Here is how I searched 12 sheets that contain selenium for an electron affinity of 4.404 eV, to within 0.040 eV. Each candidate was calculated separately with PBE+rVV10L in VASP. I should mention that the geometries were relaxed beforehand with PBE+D3(BJ). For each candidate, the band gap is known from calculations done before:

\begin{tabular}{lrr}
\hline
candidate & form & band gap (eV) \\
\hline
PtSeS & 3 layers & 0.214 \\
BiSbTe2Se & 2 layers & 0.419 \\
GaInSe2 & 2 layers & 1.161 \\
WTeSe & 4 layers & 0.599 \\
Ga4TeSe3 & 2 layers & 1.196 \\
SrSbSe3 & 2 layers & 1.318 \\
ZrSe2 & 2 layers & 0.242 \\
HfSeS & 4 layers & 0.565 \\
HfSe2 & single layer & 0.496 \\
Bi2TeSe2 & parallel, Se over Te & 0.697 \\
PtSnSe4 & 2 layers & 0.534 \\
As2Se3 & single layer & 0.757 \\
\hline
\end{tabular}

Among sheets that contain selenium, a larger band gap has mostly gone with a smaller electron affinity in earlier results. I let that steer which candidate to try.

For BiSbTe2Se, my first calculation, I got 4.516 eV. Too high. Next I took HfSe2, whose band gap is larger (0.496 eV), and got 4.990 eV. With HfSe2 I ended up further from the target, which the rule of thumb didn't predict. Other factors besides band gap must matter. I kept going. Since the value is too high, As2Se3 is tried next, having a larger band gap of 0.757 eV. It yields 4.407 eV. So this one fits, and I did not need to look further.